At which pressure does the lattice parameter c of Li2BiSbO6 (P4/m) reach 3.92 Å, within 0.01 Å? PET-MAD-S 1.6 calculations in UPET answer this. You can run the calculation at 0, 3, 6, 9 and 12 GPa, but at no other setting.

Starting point: 3 GPa, giving 3.98 Å. The current result is too high. Because pressure usually shortens the lattice parameters, the step goes to 6 GPa. It gives 3.96 Å.

A linear estimate based on the last two runs gives about 12.0 GPa. The closest setting available is 12 GPa, with 3.92 Å. The result is close enough to 3.92 Å, and the search ends here.